Reaching a wanted density of states near the Fermi level in OsMo3 (Pm-3n): a scan of the biaxial strain in the (001) plane

The aim is to find the biaxial strain in the (001) plane at which the density of states near the Fermi level of OsMo3 (Pm-3n) reaches 1.027 states/eV per atom, within 0.005 states/eV per atom. Calculations with PBE in FLEUR are used to answer this. The calculations used crystal structures that had been relaxed beforehand with PBEsol. The choice is limited to -2.4, -1.2, 0, +1.2 and +2.4 %, because runs were possible only at these settings.

The first run, at 0 %, gives 1.012 states/eV per atom.

This is too low, and one run does not show which way to go, so a second run is made at −1.2 %. It gives 0.987 states/eV per atom.

A straight line through the last two runs reaches the target at about +0.7 %. The nearest available setting is +1.2 %, which gives 1.035 states/eV per atom.

The search ended without a match. Between the adjacent settings 0 % and +1.2 % the result passes 1.027 states/eV per atom, but neither setting is within the tolerance. The best is +1.2 %, with 1.035 states/eV per atom, and a straight line between the two points reaches the target at about +0.8 %.